### Looking through crystals of space group F-43m for a target volume per atom

This search goes through 10 crystals of space group F-43m, calculating one volume per atom at a time with PBE in the unnamed code, until one comes within 1.0 Å³ of 29.6 Å³. For every candidate, the mean atomic mass is already known. It is given in the following table.

| candidate | mean atomic mass (u) |
|---|---|
| MgTe5 | 110 |
| Ge2Sb | 89 |
| ScPdC4 | 33 |
| Sb | 122 |
| Cr5Ru | 60 |
| SiAs3 | 63 |
| Sb2Te4O | 110 |
| Sb3P5 | 65 |
| Si2Sn | 58 |
| WSe2 | 114 |

Among crystals of space group F-43m, earlier results suggest that the volume per atom is mostly larger when the mean atomic mass is higher. The search makes use of this trend.

First, we calculate Sb. The result is 53.9 Å³. Too high. The next choice is SiAs3, with a lower mean atomic mass of 63 u, and it yields 22.3 Å³. The value lies below the target. We therefore choose a crystal with a higher mean atomic mass, namely Ge2Sb (89 u), which gives 25.4 Å³. The value falls short of the target, so we go to a higher mean atomic mass. For MgTe5 (mean atomic mass 110 u), the result is 30.4 Å³. This result meets the tolerance, so this crystal is the one we wanted.